Among 9 single layers, a crystal is sought with an in-plane Young's modulus of 143.2 N/m, within a tolerance of 4.0 N/m. The in-plane Young's modulus of each candidate is calculated in turn with PET-MAD-S 1.6+D3(BJ), using UPET 0.3.1.

For each candidate, the mean nearest-neighbour distance has been determined in earlier calculations. These values are collected below.

```
candidate  mean nearest-neighbour distance (Å)
SnSe2                                     2.71
BP                                        1.84
BAs                                       1.94
BSb                                       2.14
WS2                                       2.41
ScAsTeSe2                                 2.74
BN                                        1.44
NaLuAsCl                                  2.77
BiClO                                     2.56
```

In earlier results for single layers, the mean nearest-neighbour distance and the in-plane Young's modulus mostly move in opposite directions, those with a larger mean nearest-neighbour distance having a lower in-plane Young's modulus. This serves as a guide to the choice. BAs is calculated first and gives 120.9 N/m. To raise the result, the search moves to a smaller mean nearest-neighbour distance, selecting BP (1.84 Å). The value obtained is 142.8 N/m. This crystal thus satisfies the criterion, and the search ends here.